Among 11 crystals that contain silicon, one with a minimum direct gap of 1.647 eV, within 0.200 eV, is to be found. Candidates are calculated one at a time with r2SCAN in GPAW. Earlier calculations give the following values of formation energy for the candidates.

| candidate | structure | formation energy (eV/atom) |
|---|---|---|
| Si7Sn9 | Cm | 0.143 |
| SiGeO4 | I4_1md | -2.287 |
| ZrSiPb2O6 | Amm2 | -2.439 |
| SiGeSn4N8 | Pm | -0.036 |
| SiGe11 | Cm | 0.005 |
| Ti2Si3C5 | P3m1 | -0.229 |
| Zr3SiO8 | Immm | -3.365 |
| SiCO4 | P321 | -1.700 |
| SiO2 | I4/mmm | -2.907 |
| SiGe2 | C2/m | 0.012 |
| TiSi4C5 | Imm2 | -0.248 |

Earlier results for crystals that contain silicon show that those with a higher formation energy mostly have a smaller minimum direct gap. This was used to guide the choice. Si7Sn9 is calculated first. Its minimum direct gap comes out as 0.165 eV. Since the last value falls short of the target, a candidate with a lower formation energy is chosen. TiSi4C5 (-0.248 eV/atom) gives 1.540 eV. The crystal sought has been found.